Goal: among 12 crystals that contain nitrogen, find one whose mean nearest-neighbour distance is 1.6797 Å within 0.0100 Å. Calculations use PET-OMat-S in UPET 0.3.1, one crystal at a time. We already have the mean atomic mass for each crystal, listed below.

```
candidate     structure  mean atomic mass (u)
Y2Sc5InN8          C222                 39.34
ScAl2Ga3N6           Cm                 32.68
Al2InN3              Cm                 35.13
TiPbAsN            P3m1                 86.00
ZrTaNb2N4          R-3m                 64.25
Zr2HfCN2          P-3m1                 66.83
VN          zinc blende                 32.47
TaW2N3            P-6m2                 98.44
Si2N2O           Cmc2_1                 20.04
ZrHfTaN3           P3m1                 82.11
WMoN               Imma                 97.93
CdGeAsN            P3m1                 68.49
```

For crystals that contain nitrogen, those with a higher mean atomic mass mostly have a larger mean nearest-neighbour distance. We use this to choose the next candidate. First candidate: Zr2HfCN2, with 2.2744 Å. Since the result is too high, the next candidate has a lower mean atomic mass: Si2N2O, at 20.04 u, giving 1.6770 Å. This crystal is the one we were looking for.